## Screening crystals that contain phosphorus for a crystal with a given minimum direct gap

We screen 10 crystals that contain phosphorus for a minimum direct gap of 0.722 eV, allowing 0.050 eV, with sequential r2SCAN calculations in the unnamed plane-wave code. For each candidate, the mean nearest-neighbour distance is known from earlier calculations, as the following table shows.

```
candidate           mean nearest-neighbour distance (Å)
Y4PIO4 (C2/m)                                    2.3982
Ga6PN5 (P31m)                                    1.9839
GaIn4As2P3 (I-4m2)                               2.5352
ZnP2 (Pna2_1)                                    2.2336
Bi4PIO4 (C2/m)                                   2.4019
SiSnPb2P4 (I-4)                                  2.4550
Al5InP6 (Cm)                                     2.3780
Ga4In3P7 (R3m)                                   2.3991
Ga2AsP (P-4m2)                                   2.3931
AgPO3 (Fd-3m)                                    1.8530
```

The choice of candidates follows a trend seen in earlier results for crystals that contain phosphorus. In these, a larger mean nearest-neighbour distance usually comes with a smaller minimum direct gap. Our first calculation, for Ga6PN5, gives 1.768 eV. This is too high, so we turn to a crystal with a larger mean nearest-neighbour distance: Bi4PIO4, with a mean nearest-neighbour distance of 2.4019 Å, gives 0.750 eV. The value matches the target of 0.722 eV within the tolerance, so this crystal ends the search after two runs.